### Which of the crystals of space group Pmm2 that contain selenium comes closest to the wanted band gap

Which of 10 crystals of space group Pmm2 that contain selenium has a band gap of 1.37 eV, within 0.06 eV? To find out, we calculate the band gap for one candidate after another with HSE06 in VASP 6.6.1. The crystal structures used here had been relaxed beforehand with PBEsol.

We already have the mean atomic mass for all candidates, and it is listed here.

```
candidate      mean atomic mass (u)
Pb4Se3S                         137
MgZnTeSe                         74
Zn2BeHgTe2Se2                    94
TiTlSeO                          87
ZnHgTeSe                        118
MgHgTeSe                        108
CdHgTeSe                        130
Zn2CdHgTe2Se2                   107
ZnCdTeSe                         96
MgCdTeSe                         86
```

For crystals of space group Pmm2 that contain selenium, earlier results suggest that the mean atomic mass and the band gap mostly move in opposite directions, so those with a higher mean atomic mass tend to have a smaller band gap. This guides the choice.

A first calculation for MgCdTeSe gives a band gap of 2.09 eV.

That is too high, so a crystal with a higher mean atomic mass is next: Zn2CdHgTe2Se2, whose mean atomic mass is 107 u. It gives 1.07 eV.

Drawing a straight line through the two latest results suggests a mean atomic mass of roughly 101 u. The closest remaining crystal is ZnCdTeSe, at 96 u, which yields 1.53 eV.

The search is closed without a match. In the course of three runs, the computed results and the search rule together indicated that the crystal we want should have a mean atomic mass between 96 u and 107 u, yet none of the candidates still left to try has a mean atomic mass in that span. The closest we came was with ZnCdTeSe, at 1.53 eV.